The biaxial strain in the (001) plane at which the volume per atom of BaFe2PbO6 (P4/mmm) reaches 11.420 Å³, within 0.020 Å³, is sought here by calculations with PBEsol in VASP. The settings considered here are restricted to -2.4, -1.6, -0.8 and 0 %.

A first calculation at 0 % gives 11.509 Å³.

It is known that stretching a crystal usually gives it more volume. With the current value too high, the calculation was therefore repeated at −1.6 %, which yielded 11.306 Å³.

A linear estimate from the last two runs places the target near −0.70 %. The closest setting available is −0.8 %, and it yields 11.409 Å³.

The result is therefore sufficiently close to the target of 11.420 Å³, and no further runs were needed.